Screening crystals that contain nitrogen by effective hole mass

This part records a search among 14 crystals that contain nitrogen for an effective hole mass of 0.944 mₑ, within 0.060 mₑ. Each candidate was calculated on its own with PBEsol in VASP 6.6.1.

Each candidate's band gap is known from earlier calculations and is given in the following table.

| candidate | structure | band gap (eV) |
|---|---|---|
| MgSiN2 | Pna2_1 | 4.06 |
| YGaN2 | R3m | 1.08 |
| Sc3BN4 | Pm | 0.70 |
| ScBN2 | P-4m2 | 0.51 |
| GeSnN2 | R3m | 0.86 |
| Mg6SbPN2 | P4/mmm | 1.16 |
| B2PN | Pmc2_1 | 0.70 |
| Y2AsN | P3m1 | 1.10 |
| Y2In3N5 | I4/mmm | 0.49 |
| Hf3Ti3N4O6 | Cm | 1.91 |
| Li9P2N | R-3m | 0.94 |
| Mg4SiGe3N8 | P1 | 3.12 |
| CaGeN2 | R-3m | 0.78 |
| Sc3InN4 | P2_1/m | 0.78 |

In my earlier results for crystals that contain nitrogen, those with a larger band gap mostly also have a larger effective hole mass. I used this to guide the choice, but only within crystals that contain nitrogen.

For the first candidate, CaGeN2, I obtained 0.815 mₑ. The value lies below the target, so I went on to Li9P2N, whose band gap is larger (0.94 eV). It gave 0.931 mₑ. Since this result is within the tolerance, I stopped here. This is the crystal the search was for.